# Adjusting biaxial strain in the (110) plane to reach a target maximum zone-centre phonon frequency without LO shift in CoSi2 (fluorite)

This section reports on a search for the biaxial strain in the (110) plane at which CoSi2 (fluorite) attains a maximum zone-centre phonon frequency without LO shift of 336.95 cm⁻¹, with a tolerance of 3.00 cm⁻¹. All runs use PET-MAD-S 1.6 in UPET 0.3.1. Runs are possible at -2.25, -1.5, -0.75 and 0 % and at no other settings.

The initial run was made at 0 % and produced 305.03 cm⁻¹.

The starting setting was the most extreme one available. Its value fell short of the target. Settings on the far side do not exist, so the search moved the other way. With -1.5 %, the value is 338.01 cm⁻¹.

This value agrees with the target of 336.95 cm⁻¹ within the tolerance, and the search ends here.

Between the runs, an interpolation places the exact value of 336.95 cm⁻¹ at about -1.452 %.